## The volume per atom of H3C8NOF2 (P2_1/c) as a function of pressure

Problem: determine the pressure that gives H3C8NOF2 (P2_1/c) a volume per atom of 8.546 Å³ ± 0.090 Å³. Method: optPBE-vdW, as run in VASP 6.6.1. Calculations are available only at the following settings: 0, 2, 4 and 6 GPa.

The first run, at 0 GPa, gives 10.331 Å³. Result so far: too high. Physical basis for the next step: pressure lowers the volume per atom. Next setting: 4 GPa, giving 8.921 Å³. A linear estimate gives about 5.1 GPa. The next run uses the nearest available setting, 6 GPa, and yields 8.553 Å³. This is within the tolerance, so the search ends.